## Searching crystals with the antifluorite structure for a given minimum optical phonon frequency

Among 9 crystals with the antifluorite structure, the goal is a minimum optical phonon frequency of 214 cm⁻¹, within 4 cm⁻¹. Candidates are calculated individually with SevenNet-0 using SevenNet 0.13.0. The table below lists the mean atomic mass of each candidate, which is known in advance.

| candidate | mean atomic mass (u) |
|---|---|
| Mg2Sb | 57 |
| V2Co | 54 |
| Fe2Ni | 57 |
| Ga2Pt | 112 |
| Co2P | 50 |
| Rb2S | 68 |
| Hf2Co | 139 |
| In2Pt | 142 |
| Pd2Si | 80 |

For crystals with the antifluorite structure, earlier results show that those with a higher mean atomic mass mostly have a lower minimum optical phonon frequency. That helps decide which candidate to try next.

1. I started with Rb2S, whose minimum optical phonon frequency comes out as 66 cm⁻¹.
2. Too low, so the next choice is V2Co, whose mean atomic mass is lower at 54 u. The result is 151 cm⁻¹.
3. That falls short, so the next candidate is Co2P, with a lower mean atomic mass of 50 u. Its result is 212 cm⁻¹.

This crystal matches the target within tolerance, which ends the search.